### Identification of a crystal with the required elastic constant C44 among crystals of space group R3m that contain antimony

Among 11 crystals of space group R3m that contain antimony, one with an elastic constant C44 of 18.6 GPa within 0.7 GPa is searched for. Each candidate is calculated in turn with PET-OMat-S using UPET.

Earlier calculations give the following values of mean nearest-neighbour distance for the candidates.

| candidate | mean nearest-neighbour distance (Å) |
|---|---|
| Al5Sb2As2P | 2.508 |
| GaIn6SbAs6 | 2.654 |
| AlBSb2 | 2.409 |
| Mn2CoCuSb2 | 2.532 |
| Ga4SbAs2P | 2.478 |
| GaIn7Sb7As | 2.802 |
| AlGa4Sb3P2 | 2.507 |
| Ga4InSb4As | 2.675 |
| AlHgSbSe | 2.575 |
| InAlSb2 | 2.740 |
| Al3Ga2Sb3As2 | 2.577 |

Among crystals of space group R3m that contain antimony, a larger mean nearest-neighbour distance has mostly been found together with a lower elastic constant C44 in earlier calculations, and the search is guided accordingly.

An elastic constant C44 of 22.9 GPa is obtained for Ga4InSb4As, the first candidate.

This is too high, so a crystal with a larger mean nearest-neighbour distance is taken next: InAlSb2, with 2.740 Å. It gives 19.0 GPa.

With two runs made in total, this crystal is identified as the one sought.